At what share of F replaced by Cl does the volume per atom of CsPbF3 (Amm2) come to 36.7 Å³, within 0.7 Å³? This is settled by calculations with VASP 6.6.1 using PBE. It should be kept in mind that the available settings are limited to 0, 66.7, 83.3 and 100 %.

The opening run is made at 83.3 % and returns 34.3 Å³. The result falls short of the target, but one run alone does not reveal which way to move, so a further calculation at 100 % follows and gives 36.7 Å³. This value is within the tolerance of the target, so no further runs were needed, and the search was complete after two runs.